The aim of this part of the work was to locate the biaxial strain in the (001) plane for which the strain normal to the plane of HfWO5 (Pm) equals -0.42 % within a tolerance of 0.07 %. The calculations were carried out with PET-OMAD-S in UPET 0.3.1. Since runs are possible only at -2, -1, +1 and +2 %, the answer is restricted to these values.

An initial calculation at -1 % yields 0.35 %. It is known that a crystal that is stretched in a plane usually gets thinner across it. As the current result was too high, this pointed to +1 % as the next setting, and the run there gave -0.38 %. This is close enough to the target of -0.42 % to fall within the tolerance, which ended the search.